The goal is a maximum zone-centre phonon frequency without LO shift of 203.8 cm⁻¹, within 8.0 cm⁻¹. There are 9 crystals that contain copper to choose from, and each is calculated with PET-OMAD-S in UPET only when needed.

For every candidate, the mean atomic mass is already available:

```
candidate   structure  mean atomic mass (u)
Sc2ZnCuSi4      P-4m2                 41.40
Cs2InCuCl6      P-3m1                 65.69
Ti2CuAg        P4/mmm                 66.79
LiCuB2C2         Imm2                 19.35
ZrCu2Bi2        P-3m1                127.26
ZnCu2GeTe4      I-42m                 96.94
Al3Cu2Ag         P2/m                 52.65
Al6CuRu2         C2/m                 47.51
YCuAsP         P4/nmm                 64.59
```

Earlier results for crystals that contain copper show that those with a higher mean atomic mass mostly have a lower maximum zone-centre phonon frequency without LO shift, and this guides the choice. We start with Ti2CuAg. Its maximum zone-centre phonon frequency without LO shift comes out as 238.1 cm⁻¹. The result is too high, so the search moves to a higher mean atomic mass. For ZnCu2GeTe4, with 96.94 u, the value is 218.8 cm⁻¹. Taking a straight line through the last two points, the target falls at a mean atomic mass of about 120.37 u. Nearest among the rest is ZrCu2Bi2 at 127.26 u, giving 203.5 cm⁻¹. Since the result lies within the tolerance, the search is over and this crystal is the one sought.